Steering Al2B2AsN3 (Pmm2) towards a target minimum direct gap through the pressure

We set out to find which pressure gives Al2B2AsN3 (Pmm2) a minimum direct gap of 1.16 eV, within 0.05 eV, by calculating with mBJ in VASP. Before any of these values were calculated, the structures were relaxed using rVV10. Any answer has to come from a short list, since runs are available at 0, 2, 4, 6 and 8 GPa and nowhere in between.

The opening run is made at 4 GPa and returns 1.42 eV.

So far the value is too high, and with a single run there is no telling which direction helps. At 8 GPa, the second run gives 0.96 eV.

The linear estimate from the two latest runs is about 6.3 GPa. Running at 6 GPa, the nearest possible setting, gives 1.17 eV.

Close enough to the target of 1.16 eV, that result ends the search.